**In-plane stress of CoPd (R-3m) as a function of biaxial strain in the (10-10) plane**

This search seeks the biaxial strain in the (10-10) plane at which the in-plane stress of CoPd (R-3m) equals -4.75 GPa within 0.50 GPa, computed with PBE in VASP 6.6.1. The accessible settings are restricted to -1.5, -0.75, +0.75 and +1.5 %.

The first run, at +1.5 %, gives 4.33 GPa. The result so far is too high. Given that more stretching needs more tensile stress, -0.75 % is run next and yields -2.42 GPa. A linear estimate from the last two runs points to about -1.53 %. We run the nearest setting, -1.5 %, and obtain -4.99 GPa. The result lies within tolerance, so the search stops after three runs.